What biaxial strain in the (001) plane brings the effective hole mass of Cs2LiInCl6 (P4/mmm) to 1.797 mₑ? We accept anything within 0.010 mₑ and find it with PBEsol calculations in GPAW. The list of possible settings is short: -1.6, -0.8, 0, +0.8 and +1.6 %. Nothing outside that list can be run.

At −0.8 %, our first calculation comes out at 1.665 mₑ. The value is below the target, and one point doesn't show us the direction. A second run at −1.6 % gives 1.607 mₑ. From the last two runs, a linear estimate says about +1.02 %. We go to +0.8 %, as close as we can get, and the result is 1.800 mₑ. That is within the tolerance of the target, so the search ends here.